The task is to find the biaxial strain in the (001) plane that gives Ga4TeSe3 (P2/m) a band gap of 0.31 eV. The result may differ from the target by 0.04 eV. Each run uses r2SCAN+D3(BJ) in GPAW. We can run calculations at the following settings only: 0, +1.5, +3 and +4.5 %.

We begin with a run at +3 %. This gives 0.58 eV. The result is above the target. A single run gives no direction. So a second run follows at +4.5 %, and it gives 0.32 eV. This value is close enough to 0.31 eV. The search ends after two runs.